Screening crystals of space group I-4m2 for a given formation energy

Among 10 crystals of space group I-4m2, which reaches a formation energy of -2.411 eV/atom to within 0.100 eV/atom? Calculations with SevenNet at the SevenNet-0 level, one crystal at a time, decide it. From earlier calculations, the candidates have the following volumes per atom:

```
candidate   volume per atom (Å³)
In3SbAs2                   31.84
Ga2CuPSe2                  21.93
In2BAs2P                   22.08
ZrPtRuSi2                  15.86
SrMnAgAs2                  22.82
InNiAu2                    17.10
ZrSi2GeO8                  10.54
Hf2TiSiO8                  11.65
HfSiGeSnO8                 11.51
CsLiAu2Cl6                 30.64
```

Earlier results show that, for crystals of space group I-4m2, the formation energy is mostly higher when the volume per atom is larger. This guides which candidate comes next.

1. First up is InNiAu2: -0.075 eV/atom.
2. Above the target, hence ZrSi2GeO8 next, whose volume per atom of 10.54 Å³ is smaller. Result: -2.460 eV/atom.

The result is within tolerance, so this is the crystal sought, and the search ends after two runs.